I search for the biaxial strain in the (001) plane that brings the density of TaNbN2 (Imm2) to 11.24 g/cm³ ± 0.02 g/cm³, calculating with PET-OMat-S in UPET. Runs are available at 0, +0.8, +1.6 and +2.4 % and at no other settings.

My first run is at 0 %. It gives 11.36 g/cm³.

So far the result is too high. Because stretching a crystal usually lowers its density, the next run used +1.6 %. It gives 11.10 g/cm³.

A linear estimate from the two latest runs gives about +0.74 %. The closest setting I can use is +0.8 %. It gives 11.23 g/cm³.

It matches the target of 11.24 g/cm³ within the tolerance. Search complete.

All runs from this brief appear below in the order in which they were made.

| strain (%) | density (g/cm³) |
|---|---|
| 0 | 11.36 |
| 1.6 | 11.10 |
| 0.8 | 11.23 |